### A target density for Si2GeN4 (Cc) and the biaxial strain in the (001) plane that yields it

The task is to find the biaxial strain in the (001) plane at which Si2GeN4 (Cc) has a density of 4.34 g/cm³. A deviation of 0.01 g/cm³ is allowed. Each run uses PBE in VASP. Only a fixed set of settings is available. These are -3, -2, -1 and 0 %.

A first run at 0 % gives 4.24 g/cm³. The last result was too low. The next step follows from the fact that stretching a crystal usually lowers its density. We therefore try -1 %. The run gives 4.30 g/cm³. By a straight line through the last two points, the target lies at about -1.7 %. We run at -2 %, the nearest setting. This gives 4.36 g/cm³. The settings -2 % and -1 % are neighbours. The target of 4.34 g/cm³ lies between their results. Neither result is within the tolerance. The closer one is -2 %, with 4.36 g/cm³. A straight line between the two results reaches 4.34 g/cm³ at about -1.7 %.